Search over the strain along the line at right angles to a shortest lattice vector under uniaxial stress for NiBr2 (single layer), target ionisation energy 5.75 eV, tolerance 0.01 eV. Method PBE, program SIESTA 5.4.2. Available settings for the runs: -2, -1, 0, +1 and +2 %. No other values can be run.

First run at +2 %: 5.86 eV. The starting setting was the end of the available range, and its value was too high. The search can move in one direction only. Next: +1 %, giving 5.85 eV. Still short of the target. Next run further on, at -1 %: 5.79 eV. A linear estimate gives about -2.3 %. Run at -2 %, nearest possible: 5.75 eV. The target was 5.75 eV, and this result is within tolerance. Done.

Each of the runs above appears in the following table, earliest first.

| strain (%) | ionisation energy (eV) |
|---|---|
| 2 | 5.86 |
| 1 | 5.85 |
| -1 | 5.79 |
| -2 | 5.75 |